## Finding the share of Ti replaced by Zr that gives TiNiSn (half-Heusler) a chosen transverse speed of sound

This section looks for the share of Ti replaced by Zr that gives TiNiSn (half-Heusler) a transverse speed of sound of 3.029 km/s, allowing a tolerance of 0.005 km/s. The calculations were carried out with PET-OMAD-S in UPET. Because the available runs cover just 0, 25, 50, 75 and 100 %, the question can only be answered to the resolution of these settings.

I started at 100 %, which gives 2.950 km/s. The first run used the setting at one end of the available range, and the value it gave was too low. This meant that only the settings on one side of it were left to try, so the next run used 50 %, which gave 3.002 km/s.

The last two runs, joined by a straight line, point to about 24 %. At 25 %, the closest setting to that, the value is 3.029 km/s. Since this is within the tolerance, the search stopped at this point, having taken three runs.